Target: density of 5.125 g/cm³ for CoSi2 (fluorite), within 0.010 g/cm³. Setting to vary: biaxial strain in the (001) plane. Calculations with PBEsol in VASP 6.6.1. Settings are limited to -3, -1.5, 0, +1.5 and +3 %. Other values cannot be run.

First calculation at 0 % gives 5.098 g/cm³. Value too low at this point. Stretching a crystal usually lowers its density, so we try −1.5 % next. The run gives 5.155 g/cm³. −1.5 % and 0 % are neighbours, and the target of 5.125 g/cm³ falls between their results. Neither is close enough. The search ends without a match. Best is 0 %, at 5.098 g/cm³. Linear interpolation gives about −0.7 % for the target.